The pressure needed for a given mean nearest-neighbour distance of Sc2GaPt8Sb (R3m)

Calculations with PET-OMAD-S in UPET 0.3.1 are used to find at which pressure the mean nearest-neighbour distance of Sc2GaPt8Sb (R3m) equals 2.6822 Å, within 0.0020 Å. Calculations are available only at 0, 3, 6 and 12 GPa.

The search begins at 0 GPa, which gives 2.7021 Å. So far the value is too high. It is known that pressure usually brings the atoms closer together, and this points to 3 GPa as the next setting. The calculation there gives 2.6944 Å.

Drawing a straight line through the last two results puts the target near 7.8 GPa. The run is made at 6 GPa, the nearest available setting, and gives 2.6877 Å. The last step went the right way but not far enough, so the next run is at 12 GPa, further on. It gives 2.6772 Å. The settings 6 GPa and 12 GPa are neighbours, and the target of 2.6822 Å lies between their results, yet neither result falls within the tolerance. The closer of the two is 12 GPa, with 2.6772 Å. A straight line between the two results would reach the target at about 9.1 GPa.